For BeS (zinc blende), I searched for the isotropic strain that gives an energy above the undeformed crystal of 24 meV/atom within 2 meV/atom, using r2SCAN in the unnamed code. There are no runs outside +0.5, +1, +1.5, +2, +2.5 and +3 %, so intermediate settings cannot be checked.

At +2 % the result is 15 meV/atom. Current result: too low. The energy rises as the crystal is deformed further, so the correction points one way, and +2.5 % is the next run. It gives 23 meV/atom. This meets the target within the tolerance. Total: two runs.